This exercise finds the biaxial strain in the (001) plane giving Mg3ZnO4 (I4/mmm) a minimum direct gap of 3.371 eV, within 0.020 eV. All runs are PBE calculations in FLEUR. These calculations start from structures relaxed with PBEsol. Only the settings 0, +1.2, +2.4 and +3.6 % are available for runs.

At 0 %, the first calculation yields 3.688 eV. The first result, taken at an end of the range, was too high. This leaves only one direction open. Running with +1.2 % gives 3.580 eV. A straight line through the last two runs reaches the target at about +3.5 %. The nearest available setting is +3.6 %, which gives 3.366 eV. This meets the target of 3.371 eV within the tolerance, and the search stops.

Below, the runs described above are listed in the order they were made.

| strain (%) | minimum direct gap (eV) |
|---|---|
| 0 | 3.688 |
| 1.2 | 3.580 |
| 3.6 | 3.366 |